# Share of Si replaced by Ge and the lattice parameter c of Si2SnC3 (P3m1)

This section asks one question. What share of Si replaced by Ge gives Si2SnC3 (P3m1) a lattice parameter c of 7.993 Å, within 0.010 Å? Runs with LDA in CP2K 2026.2 settle it. The calculations can be done at 0, 16.7, 50, 83.3 and 100 % only.

We start at 16.7 %. The result is 7.923 Å.
The result falls short of the target. We need a second point to find the direction. At 50 % we get 7.987 Å.
The result lies within the tolerance. No further runs are needed.